Screening of crystals that contain carbon for elastic constant C44

This memo describes a search among 13 crystals that contain carbon for one with an elastic constant C44 of 89.6 GPa, within 5.0 GPa. Candidates are calculated one by one with r2SCAN in the unnamed plane-wave code. Values of the formation energy from earlier calculations are available for all candidates and are tabulated below.

| candidate | structure | formation energy (eV/atom) |
|---|---|---|
| TiNbCN | P4/mmm | -1.2134 |
| Hf2NbC2N | P3m1 | -1.2312 |
| HfTa2SiC4 | P3m1 | -0.1543 |
| HfNbCN | P4/mmm | -1.2709 |
| HfTiC2 | P4/nmm | -1.0393 |
| LuB2C2 | P4/mbm | -0.5286 |
| Zr2AlC | P6_3/mmc | -0.7790 |
| TaNb2CN2 | P-6m2 | -1.0074 |
| Si2SnC | P31m | 0.3417 |
| Na4Mg2CS2 | P4/mmm | -0.2755 |
| HfNb3C2N2 | P-6m2 | -1.1034 |
| TiAl2W3C2 | P3m1 | -0.2697 |
| ZrHfCO | P4/mmm | -1.8091 |

Earlier results for crystals that contain carbon show that those with a higher formation energy mostly have a lower elastic constant C44. This guides the choice of the next candidate.

For Si2SnC, the first candidate, the calculated elastic constant C44 is 66.1 GPa. To raise the result, the next crystal has a lower formation energy: HfTa2SiC4, at -0.1543 eV/atom. Its calculation gives 57.1 GPa. The calculation for HfTa2SiC4 runs against the rule of thumb, moving the result away from the target. Other influences besides the formation energy must be present. The search continues. With the result too low, a candidate with a lower formation energy is selected, namely LuB2C2 at -0.5286 eV/atom. It yields 88.7 GPa. The crystal sought has thus been found after three runs.